From 10 crystals that contain nitrogen, a crystal is to be identified whose band gap is 1.9 eV, within 0.1 eV. The band gap is obtained one candidate at a time from HSE06@PBE calculations in GPAW. All calculations use crystal structures that had previously been relaxed with PBEsol. The following table gives the mean atomic mass of all candidates, as known beforehand.

\begin{tabular}{lr}
\hline
candidate & mean atomic mass (u) \\
\hline
AlGa2In2N5 (Imm2) & 46.61 \\
GaAl3N4 (P-43m) & 25.84 \\
Ca2NF (P-3m1) & 28.29 \\
Ga3InN4 (Pm) & 47.50 \\
MgSnN2 (Pna2\_1) & 42.76 \\
Ga2InBN4 (Pm) & 40.14 \\
Si2CN4 (Aea2) & 17.74 \\
Zr3Ge3N8 (R3) & 43.12 \\
GaInP2N4O2 (P1) & 33.45 \\
Al3BN4 (P-43m) & 18.47 \\
\hline
\end{tabular}

The choice is guided by earlier results for crystals that contain nitrogen: where the mean atomic mass is higher, the band gap mostly takes a smaller value. The first candidate is Al3BN4, whose band gap comes out as 4.7 eV. Since the value is too high, a candidate with a higher mean atomic mass is chosen, namely MgSnN2 (42.76 u). The calculation gives 2.2 eV. A straight line through the last two results puts the target at a mean atomic mass of about 45.67 u. Of the crystals left, AlGa2In2N5 comes nearest, with 46.61 u. It gives 2.0 eV. As this agrees with the target value of 1.9 eV within the tolerance, this crystal is the one sought.